Searching crystals that contain phosphorus for a target effective hole mass

Which of 12 crystals that contain phosphorus has an effective hole mass of 0.348 mₑ, within 0.010 mₑ? The effective hole mass is calculated with LDA in Quantum ESPRESSO, one candidate at a time. Table: minimum direct gap for each candidate, taken from earlier calculations.

| candidate | structure | minimum direct gap (eV) |
|---|---|---|
| AlIn2As2P | Cm | 0.64 |
| B6Sb5P | P3m1 | 0.69 |
| InB2PN2 | P3m1 | 0.49 |
| Al2AsP | I-42d | 1.33 |
| BP | zinc blende | 3.42 |
| Ga4Sb2AsP | I-4 | 0.50 |
| B3AsP2 | I-4m2 | 1.00 |
| AlIn7As2P6 | Pm | 0.53 |
| Al2AsP | P-4m2 | 1.31 |
| B2AsP | P-4m2 | 0.76 |
| Ga2BP3 | P3m1 | 0.96 |
| Al5AsP4 | R3m | 2.22 |

Among crystals that contain phosphorus, a larger minimum direct gap mostly goes with a larger effective hole mass, as earlier results show. The search uses this to pick candidates.

The calculation for Al2AsP (P-4m2), the first candidate, gives 0.282 mₑ.

Below the target: the next choice is Al5AsP4, with a larger minimum direct gap of 2.22 eV, giving 0.354 mₑ.

That meets the tolerance. The search ends here after two runs.